## A search among films with (10-10) faces for a prescribed surface energy

For 16 films with (10-10) faces, the surface energy is computed candidate by candidate with PET-OMat-S in UPET until one reaches 2.00 J/m² within 0.10 J/m². The mean nearest-neighbour distance of the candidates, known from previous calculations, is listed below.

| candidate | crystal structure | film | mean nearest-neighbour distance (Å) |
|---|---|---|---|
| TiWN2(10-10) | P-3m1 | 7.3 Å | 2.0958 |
| NiPdBi2(10-10) | P-3m1 | 11.0 Å | 2.6897 |
| FeAuTe2(10-10) | P-3m1 | 3.6 Å | 2.6915 |
| CoAg(10-10) | R-3m | 6.3 Å | 2.5243 |
| Mn2P(10-10) | P-62m | 20.8 Å | 2.3177 |
| Re2N(10-10) | P6_3/mmc | 7.4 Å | 2.1415 |
| Nb2Al3Cu(10-10) | P6_3/mmc | 13.3 Å | 2.6120 |
| Ba2SrPt3Sb3(10-10) | R32 | 6.8 Å | 2.8323 |
| VAlC2(10-10) | P6_3mc | 14.3 Å | 1.9312 |
| TiPdGe(10-10) | P-62m | 3.8 Å | 2.5720 |
| InN(10-10) | wurtzite | 12.4 Å | 2.1361 |
| NbW2(10-10) | P-3m1 | 3.9 Å | 2.5184 |
| MnCrSe2(10-10) | P-3m1 | 13.2 Å | 2.6237 |
| VMoN2(10-10) | P6_3/mmc | 9.7 Å | 2.0564 |
| Nb2C(10-10) | CdI2 type | 10.8 Å | 2.1689 |
| LuF3(10-10) | P-3m1 | 6.6 Å | 2.1546 |

The selection is guided by earlier results for films with (10-10) faces: in these, the surface energy mostly falls as the mean nearest-neighbour distance rises.

The first candidate, CoAg(10-10), gives a surface energy of 0.95 J/m². The result is too low. Next is a crystal with a smaller mean nearest-neighbour distance: Nb2C(10-10), with 2.1689 Å. It gives 2.76 J/m². Linear estimate: mean nearest-neighbour distance of about 2.3181 Å. Among the remaining candidates, Mn2P(10-10) (2.3177 Å) is nearest and yields 1.96 J/m². This crystal is therefore identified as the one sought, and no further candidates are examined.